Biaxial strain in the (001) plane required for a target minimum direct gap in NaV4SbO12 (P-1)

At which biaxial strain in the (001) plane does the minimum direct gap of NaV4SbO12 (P-1) reach 1.677 eV, within 0.005 eV? This is answered with vdW-DF-cx calculations in SIESTA 5.4.2. Geometry relaxation was done separately, with PBEsol. Runs are available only at 0, +1, +2 and +3 %.

The first run, at +3 %, gives 1.713 eV. Run one sat at the edge of the available settings and came out too high. With one side left to search, +1 % is next. Result: 1.641 eV. A straight line through the last two runs reaches the target at about +2.0 %. The nearest available setting, +2 %, gives 1.675 eV. This meets the target of 1.677 eV within tolerance, so no further runs are needed.